I tried to determine the thickness of a hydrogen-capped film with (110) faces at which SiC (zinc blende) reaches an electron affinity of 2.74 eV, allowing a deviation of 0.03 eV. All runs were done with LDA in GPAW. All structures were taken from an earlier relaxation with PBE. The settings available to me were 6.2, 9.3, 12.4 and 15.5 Å, and no others.

For a starting point I chose 12.4 Å. This gave 3.33 eV. With the value too high and only one point so far, I needed a second run to see the trend. At 9.3 Å I got 3.12 eV. That step was in the right direction, though not large enough, so I kept going to 6.2 Å. There I got 2.74 eV. The result is within the tolerance, which ended the search after three runs.